## Adjusting the biaxial strain in the (001) plane to bring SrSe (rock salt) to a target band gap

Search for the biaxial strain in the (001) plane that brings the band gap of SrSe (rock salt) to 3.55 eV, within 0.01 eV, using G0W0@PBE calculations in VASP. The crystal structures used here come from relaxations done with PBEsol. Only -3, -1.5, 0, +1.5 and +3 % can be run, and nothing else is available.

Run 1, at 0 %, gives 3.48 eV. That is below the target. With only one point the direction is unclear, so a second run at +3 %, giving 3.55 eV. That meets the target of 3.55 eV within tolerance. No further runs needed.